**Matching a target maximum zone-centre phonon frequency without LO shift within crystals of two elements**

Question: which of 12 crystals of two elements reaches a maximum zone-centre phonon frequency without LO shift of 139.8 cm⁻¹, within 10.0 cm⁻¹? I answer it one calculation at a time, with PBEsol in GPAW 26.7.0.

The mean atomic mass of each candidate is already known:

```
candidate    structure  mean atomic mass (u)
NbP             I4_1md                 61.94
LiAu2           P6/mmm                133.63
SiC           wurtzite                 20.05
FePd         NiAs type                 81.13
Ru3Sb       Cu3Au type                106.24
V3Mo             Fm-3m                 62.19
HfCo2      cubic Laves                 98.79
ZrSe2         P4_2/nmc                 83.06
NaTl3       Cu3Au type                159.03
GaIn3             Cmmm                103.55
ZrCu         CsCl type                 77.39
Cr3Ge2           P-6m2                 60.25
```

My choice follows earlier results for crystals of two elements, in which the maximum zone-centre phonon frequency without LO shift is mostly lower where the mean atomic mass is higher. Starting with HfCo2: 330.7 cm⁻¹. The result is above the target, so the next pick has a higher mean atomic mass. That is NaTl3, with 159.03 u, and it gives 142.2 cm⁻¹. This crystal meets the target. Done after two runs.